## Which of the crystals that contain silicon reaches a wanted bulk modulus

Using PET-OMat-S in UPET, I calculate the bulk modulus of 10 crystals that contain silicon one at a time until one gives 190.94 GPa within 5.00 GPa. I list below the volume per atom of each candidate, as known from earlier calculations.

\begin{tabular}{lr}
\hline
candidate & volume per atom (Å³) \\
\hline
Nb4Al6Ag3Si3 (Pmm2) & 16.26 \\
Ti4ZnSiC2 (P-6m2) & 13.42 \\
TiCoNi2Si4 (Pm) & 12.85 \\
VMoSi3Ge (Amm2) & 13.72 \\
Pd3Pt3Si2 (Pmmm) & 14.71 \\
Si5SnC6 (P31m) & 11.33 \\
SiGe (zinc blende) & 21.95 \\
NiSi (Pnma) & 12.12 \\
CoPtSi2 (P2\_1) & 12.82 \\
Ag6MoSiO8 (R3) & 15.90 \\
\hline
\end{tabular}

My choice was guided by earlier results for crystals that contain silicon. In these, a larger volume per atom mostly comes with a lower bulk modulus.

For SiGe, the first candidate, I get 72.38 GPa.

That is too low, so I take a crystal with a smaller volume per atom next: Ag6MoSiO8, with 15.90 Å³. It gives 45.83 GPa.

The result for Ag6MoSiO8 moved away from the target, against the rule of thumb, so the volume per atom is not all that counts. I continue the search. Since the value is below the target, I choose Si5SnC6, whose volume per atom is smaller at 11.33 Å³. Its result is 191.70 GPa.

This is the crystal I was looking for.